Finding a crystal with a given substitution energy among cadmium-doped crystals

We are looking for a crystal among 9 cadmium-doped crystals whose substitution energy is 5.71 eV to within 0.20 eV. The substitution energy is calculated for one candidate after another, using r2SCAN in the unnamed code. The table below lists the distance to the site's neighbours for each candidate, taken from earlier calculations.

\begin{tabular}{lrrr}
\hline
candidate & crystal structure & defect & mean distance to neighbours (Å) \\
\hline
Al2GaN3 & P3m1 & Cd-doped, cell of 48 atoms & 2.153 \\
LaAg2 & Imma & Cd-doped, cell of 24 atoms & 3.179 \\
Sc4In3N7 & C2/m & Cd-doped, cell of 28 atoms & 2.385 \\
La2Zn2SbAsO2 & P4mm & Cd-doped, cell of 32 atoms & 2.863 \\
In2SnTe & I-42d & Cd-doped, cell of 32 atoms & 2.850 \\
Al3Ga4As7 & R3m & Cd-doped, cell of 42 atoms & 2.598 \\
SnO2 & Pbcn & Cd-doped, cell of 24 atoms & 2.169 \\
GaInTe2 & R-3m & Cd-doped, cell of 52 atoms & 3.036 \\
Cu2GeS3 & Imm2 & Cd-doped, cell of 30 atoms & 2.520 \\
\hline
\end{tabular}

A useful guide here comes from earlier results for cadmium-doped crystals. In these, a larger distance to the site's neighbours is mostly found together with a lower substitution energy, and we chose candidates accordingly.

First we calculate Cd-doped Cu2GeS3, which gives 0.04 eV. Since we are below the target, we look for a smaller distance to the site's neighbours. For Cd-doped Al2GaN3 it is 2.153 Å, and the result is 6.17 eV. The last two results define a straight line, which meets the target at a distance to the site's neighbours of about 2.181 Å. Of the remaining candidates, Cd-doped SnO2 with 2.169 Å is nearest to this, and it gives 5.81 eV. With this result the crystal meets the requirement, and the search stops.